Calculations with PET-MAD-S 1.6 in UPET 0.3.1 are used to find which of 9 crystals of three elements reaches a maximum zone-centre phonon frequency without LO shift of 717 cm⁻¹, within 30 cm⁻¹. We go through the candidates one by one. Before we begin, it helps to see what is known. Earlier calculations give the following bulk moduli for the candidates.

| candidate | structure | bulk modulus (GPa) |
|---|---|---|
| ZnSnBi2 | R3m | 37 |
| HfPtSi2 | Pmc2_1 | 147 |
| NaCdSi | P4/nmm | 25 |
| BeCuN | P2_1/c | 145 |
| SiSn2C5 | P3m1 | 155 |
| TaNbN2 | P3m1 | 238 |
| BaMo3Te3 | P6_3/m | 44 |
| GaIn6As7 | R3m | 56 |
| Cd5Pb3Te8 | Cm | 26 |

For crystals of three elements, earlier results suggest a pattern. Where the bulk modulus is higher, the maximum zone-centre phonon frequency without LO shift is mostly higher as well. We let this guide the search. We start the search with Cd5Pb3Te8 and obtain 165 cm⁻¹. The result falls short of the target. So we look for a higher bulk modulus and take HfPtSi2, with 147 GPa. Its result is 368 cm⁻¹. Too low. To bring the value up, we move to a higher bulk modulus. The next candidate is TaNbN2 with 238 GPa, and it gives 698 cm⁻¹. That value is near enough to the target, and we stop here with this crystal.